Which of 11 crystals of space group Cm that contain selenium has a maximum zone-centre phonon frequency without LO shift of 184.0 cm⁻¹, within 10.0 cm⁻¹? To find out, I calculated the maximum zone-centre phonon frequency without LO shift for one candidate at a time. I used PET-OMAD-S in UPET.

The next table shows one value per candidate. It is the volume per atom, taken from earlier calculations.

| candidate | volume per atom (Å³) |
|---|---|
| Li3V3SeS5 | 14.57 |
| In4Te2SeS | 28.19 |
| Na2HgSnSe3S | 26.71 |
| Zn2Cd3HgSe6 | 26.22 |
| Pb6Se5S | 34.30 |
| Ge3Sn2Te4Se | 27.51 |
| Ga4Te2SeS | 23.96 |
| Cu2HgPbSeS3 | 22.37 |
| CdHg2Se3 | 28.59 |
| Al4Te2SeS | 23.94 |
| Mg2Hg2Te3Se | 32.17 |

Earlier results for crystals of space group Cm that contain selenium show a trend. Those with a larger volume per atom mostly have a lower maximum zone-centre phonon frequency without LO shift. We use this to guide the choice.

1. The first candidate is Zn2Cd3HgSe6. Its maximum zone-centre phonon frequency without LO shift comes out as 207.6 cm⁻¹.
2. The value lies above the target. A crystal with a larger volume per atom is therefore next. This is In4Te2SeS, at 28.19 Å³. The result is 283.6 cm⁻¹.
3. For In4Te2SeS, the value went further from the target. This does not fit the rule of thumb. The volume per atom alone does not decide the result. I continued the search. Since the value is too high, the search moves to a larger volume per atom. The next candidate is Pb6Se5S, with 34.30 Å³. It gives 178.0 cm⁻¹.

The target of 184.0 cm⁻¹ is met within the tolerance. The search over crystals took three runs.